# Selecting a crystal from crystals that contain silicon by its mean nearest-neighbour distance

In this protocol the mean nearest-neighbour distance of 13 crystals that contain silicon is calculated one crystal after the other with revPBE+D3(BJ) in CP2K 2026.2 until one of them reaches 1.7171 Å within 0.0100 Å. The candidates are listed below together with their mean atomic mass, which is known beforehand.

```
candidate   structure  mean atomic mass (u)
SiO2         I4_1/amd                  20.0
SnSiO4             P2                  35.1
SiGeO4           Cmmm                  27.5
Si2SnO6            C2                  30.1
Si3Ge3N8           Pm                  29.6
SiGe2C          P-4m2                  46.3
Si2PbN4            Cc                  45.6
Si3N4           Fd-3m                  20.0
SiGe5N8            Pm                  35.9
Si4GeSnC4         R3m                  35.2
Si2GeN4            Cc                  26.4
Si3Ge2SnC2       P3m1                  46.5
Si3Ge2PbC2       P3m1                  57.6
```

In earlier results for crystals that contain silicon, those with a higher mean atomic mass have mostly shown a larger mean nearest-neighbour distance too, and the selection of candidates relies on this.

The calculation for Si2SnO6, the first candidate, yields 1.6637 Å. The result is below the target, so we continue with Si4GeSnC4, a candidate with a higher mean atomic mass (35.2 u), and obtain 1.9423 Å. Since the result lies above the target, we turn to a crystal with a lower mean atomic mass, namely SnSiO4 at 35.1 u. It gives 1.7214 Å. With this value inside the tolerance, the crystal sought has been found, and the search ends after three runs.